## Which biaxial strain in the (001) plane gives BaSrZrTiO6 (F-43m) the wanted strain normal to the plane

We look for the biaxial strain in the (001) plane that brings the strain normal to the plane of BaSrZrTiO6 (F-43m) to 0.81 % (tolerance 0.20 %), calculating with rigid-ion Morse in LAMMPS 22 Jul 2025. The calculations can be run at -2, -1, +1 and +2 % and at no other settings.

Starting at +2 %, the result is -1.58 %. The current result is too low, and a crystal that is stretched in a plane usually gets thinner across it. The search therefore moves to +1 % and obtains -0.83 %. The last two runs, joined by a straight line, point to about -1.2 %. The closest setting we can use is -1 %, giving 0.89 %. The result lies within the tolerance, and the search ends after three runs.